From 8 crystals that contain tungsten, a crystal is to be identified whose mean nearest-neighbour distance is 2.1942 Å, within 0.0100 Å. The mean nearest-neighbour distance is obtained one candidate at a time from PBEsol calculations in VASP. The following table gives the mean atomic mass of all candidates, as known beforehand.

<table>
<tr><th>candidate</th><th>structure</th><th>mean atomic mass (u)</th></tr>
<tr><td>Hf2WSiO8</td><td>I-4m2</td><td>58</td></tr>
<tr><td>NbW2</td><td>CdI2 type</td><td>154</td></tr>
<tr><td>TiW3C2</td><td>P6_3/mmc</td><td>104</td></tr>
<tr><td>TaW2CN2</td><td>Amm2</td><td>98</td></tr>
<tr><td>AlIn5WO12</td><td>P1</td><td>51</td></tr>
<tr><td>NbWCN</td><td>Pmm2</td><td>76</td></tr>
<tr><td>ZrHfW2N4O4</td><td>P1</td><td>63</td></tr>
<tr><td>HfWCN</td><td>P3m1</td><td>97</td></tr>
</table>

Since earlier results for crystals that contain tungsten show that a higher mean atomic mass mostly accompanies a larger mean nearest-neighbour distance, this relation serves as a guide in choosing among the candidates.

For AlIn5WO12, the first candidate, the calculation gives 1.9749 Å.

To raise the result, the search moves to a higher mean atomic mass: NbWCN, with 76 u, gives 2.1965 Å.

This crystal is therefore the one sought, and the search ends.